To find the pressure giving Cr2FeS4 (spinel) a mean nearest-neighbour distance of 2.2932 Å (tolerance 0.0040 Å), a series of PBE calculations was carried out in VASP. The settings open to calculation are limited to 0, 2, 4 and 8 GPa.

The initial calculation, at 0 GPa, returns 2.3132 Å. At this stage the result is too high. It is known that pressure usually brings the atoms closer together, so the search moved to 4 GPa, which gave 2.2711 Å. The last two runs, joined by a straight line, reach the target at approximately 1.9 GPa. The next run is therefore at 2 GPa, which gives 2.2930 Å. That is close enough to the target of 2.2932 Å, and the search stops after three runs.